The goal is to find the biaxial strain in the (001) plane that gives TiO2 (C2/m) a band gap of 2.79 eV, within 0.01 eV. Calculations with LDA in VASP 6.6.1 are used for this. The set of possible settings is -3, -1.5, 0, +1.5 and +3 %, and no others can be run.

A first run is made at +3 %. It gives 2.69 eV.

The first result, taken at the outermost setting, was under the target. The search can only move one way from there, so 0 % followed, giving 2.79 eV. The result matches 2.79 eV within the tolerance. So the search stops after two runs.